The search covers 10 crystals that contain scandium and seeks a refractive index of 3.0, within 0.1. The refractive index of each candidate is calculated separately with PBEsol in the unnamed code.

The following table reports the minimum direct gap of each candidate from earlier calculations.

| candidate | minimum direct gap (eV) |
|---|---|
| ScAl2InN4 (P3m1) | 1.56 |
| LuSc2F9 (Cmmm) | 5.59 |
| ScTaPb2O6 (P2_1/c) | 2.56 |
| ScAuO2 (R-3m) | 1.79 |
| Sc4InN5 (C2/m) | 1.31 |
| YSc2Ga2N5 (R-3m) | 1.51 |
| ScAl2InO6 (Cm) | 3.24 |
| ScInO3 (Cm) | 2.51 |
| LuSc2AlO6 (P-6m2) | 3.56 |
| ScInN2 (Pmmn) | 1.93 |

For crystals that contain scandium, earlier results indicate that the minimum direct gap and the refractive index mostly move in opposite directions: a larger minimum direct gap tends to accompany a smaller value of refractive index. The choice of candidates follows this.

Starting with LuSc2AlO6, the refractive index is found to be 2.1. The result lies below the target. The search therefore moves to YSc2Ga2N5, whose minimum direct gap is smaller at 1.51 eV, and obtains 3.1. With this result the search for a crystal matching 3.0 is complete.